We seek the pressure at which HfTiO4 (Pmn2_1) attains a lattice parameter b of 9.3298 Å, within 0.0010 Å, using PBE calculations in VASP. Calculations are, however, available only at 0, 5, 10 and 20 GPa, so the answer must be drawn from these settings alone.

At 0 GPa, the calculation yields 9.4864 Å. It is known that pressure usually shortens the lattice parameters. As the result obtained so far is too high, the search moves accordingly to 5 GPa, where the value is 9.4042 Å. Taking the last two results to lie on a straight line gives an estimate of about 9.5 GPa, and the run is made at the nearest available setting, 10 GPa. It gives 9.3330 Å. The last step went in the right direction but not far enough, so the next run is at 20 GPa, further on. It gives 9.3299 Å. This agrees with the target of 9.3298 Å to within the tolerance, and the search ends after four runs.